Finding the biaxial strain in the (100) plane that gives CoIr2Ru3 (C2/m) a target volume per atom

At which biaxial strain in the (100) plane does the volume per atom of CoIr2Ru3 (C2/m) come to 13.661 Å³, within 0.020 Å³? Calculations with PET-OMat-S in UPET answer the question. Runs exist only at the following settings: -1, -0.5, 0, +0.5 and +1 %.

At -0.5 %, the first calculation yields 13.448 Å³. The value so far is too low. Since stretching a crystal usually gives it more volume, the search moves to 0 %, which gives 13.546 Å³.

A straight line through the two latest runs hits the target at roughly +0.59 %. At +0.5 %, the nearest available setting, the result is 13.649 Å³. The target, 13.661 Å³, is reached within the tolerance, and the search stops.